Mean nearest-neighbour distance of SiC (P6_3mc) as a function of biaxial strain in the (10-10) plane

This record follows a search for the biaxial strain in the (10-10) plane that brings the mean nearest-neighbour distance of SiC (P6_3mc) to 1.889 Å, within 0.001 Å. All runs used PET-OMAD-S in UPET. Results can be looked up for the settings -0.8, 0, +0.8 and +1.6 %, but not for any intermediate setting.

We start at +1.6 %, which gives 1.892 Å.

At this point the result is too high. It is known that stretching a crystal usually moves its atoms apart. The search therefore continues with +0.8 %, and the value becomes 1.889 Å.

The result lies within the tolerance, and no further runs are needed.